**Matching a required mean nearest-neighbour distance within crystals that contain lithium**

Among 11 crystals that contain lithium, which one has a mean nearest-neighbour distance of 1.883 Å to within 0.040 Å? I find out by calculating candidates one by one with PET-MAD-S 1.6, in UPET 0.3.1. For every candidate I already have the mean atomic mass, as the following table shows.

```
candidate         structure  mean atomic mass (u)
LiAg3            Cu3Au type                    83
Cs3RbLi2In2Br12         R3m                    84
Li3WCl6               Fm-3m                    42
LiLu              CsCl type                    91
CaLiF3                 Cmcm                    21
LiCoO2                 R-3m                    24
LiCuHBr                P3m1                    38
LiAg5F6               P-3m1                    55
Li2CuSb             Heusler                    50
Li4CuAgAs2              R3m                    44
Li3AgB4C4              P2/m                    18
```

The choice is guided by a trend seen earlier for crystals that contain lithium. Where the mean atomic mass is higher, the mean nearest-neighbour distance is mostly larger as well.

Li3WCl6 comes first and gives 2.608 Å. Since the result lies above the target, I choose a candidate with a lower mean atomic mass. It is Li3AgB4C4 (18 u), and the result is 1.873 Å. This is the crystal I was looking for.